For As2Se3 (C2/m), we seek the share of Se replaced by S giving a mean nearest-neighbour distance of 2.40 Å, with a tolerance of 0.01 Å, from PBE+D3(BJ) calculations carried out in the unnamed code. Calculations are available only at 0, 33.3, 66.7, 83.3 and 100 %.

We begin at 0 %, which gives 2.53 Å. Because the first run, at the end of the range, produced a value above the target, the search continued on the only side left. The run at 33.3 % gave 2.50 Å.

The change went the right way but fell short. Continuing to 83.3 % gives 2.40 Å. The target of 2.40 Å is thus met within the tolerance, and the search stops here.